Strain along [001] under uniaxial stress as a control parameter for the mean nearest-neighbour distance of In4Ag3Sn (Pm)

This section determines the strain along [001] under uniaxial stress at which the mean nearest-neighbour distance of In4Ag3Sn (Pm) equals 2.8614 Å to within 0.0005 Å, using PBEsol calculations in VASP. Only the settings -1, 0, +1 and +2 % are accessible to the calculations.

At 0 %, the first calculation yields 2.8585 Å. The value falls short of the target. Since one run does not indicate the direction of change, a second calculation is made at +2 %. It gives 2.8518 Å.

The straight line through the two most recent results meets the target at roughly -0.9 %. At -1 %, the nearest setting that can be used, the calculation gives 2.8614 Å. With this result inside the tolerance, the search ends.